# Control of the band gap of MoS2 (P6_3/mmc) by the biaxial strain in the (0001) plane

The band gap of MoS2 (P6_3/mmc) should reach 0.70 eV, within 0.01 eV. The biaxial strain in the (0001) plane needed for this is found from vdW-DF-C09 calculations in SIESTA. Calculations are available only at the following settings: -1, 0, +1 and +2 %.

At 0 %, the first run yields 0.73 eV. The value is too high. With only one run the direction is unknown, so a second run follows at +2 %, giving 0.66 eV. By a linear estimate, the target lies at about +0.9 %. The next run uses the nearest available setting, +1 %, and gives 0.70 eV. With 0.70 eV at +1 %, the target of 0.70 eV is met after three runs.

The runs appear in the table below in the order in which they were carried out.

| strain (%) | band gap (eV) |
|---|---|
| 0 | 0.73 |
| 2 | 0.66 |
| 1 | 0.70 |